Among 10 crystals that contain yttrium, I want the one whose band gap comes to 4.501 eV within 0.200 eV. The band gap is calculated with HSE06@PBE in GPAW, candidate by candidate. Structure relaxation was done earlier, with r2SCAN.

I already have the mean atomic mass for each of them:

| candidate | mean atomic mass (u) |
|---|---|
| KYSn2O6 (Fm-3m) | 46 |
| Y2Zr2O7 (Fd-3m) | 43 |
| YSbO4 (I4_1/amd) | 46 |
| YInF6 (P4/mmm) | 40 |
| CaY2Se4 (spinel) | 76 |
| YHO2 (Pmn2_1) | 30 |
| Y2Mg3P4 (P-43m) | 42 |
| YAg3Br6 (Fm-3m) | 89 |
| LaYO3 (Cm) | 55 |
| YTaO4 (P-4m2) | 56 |

My choice follows earlier results for crystals that contain yttrium, in which a higher mean atomic mass mostly came with a smaller band gap.

For YInF6, the first candidate, the band gap is 6.735 eV.

Too high, so next a crystal with a higher mean atomic mass: YTaO4, at 56 u. It gives 4.397 eV.

That is the one. I stop here.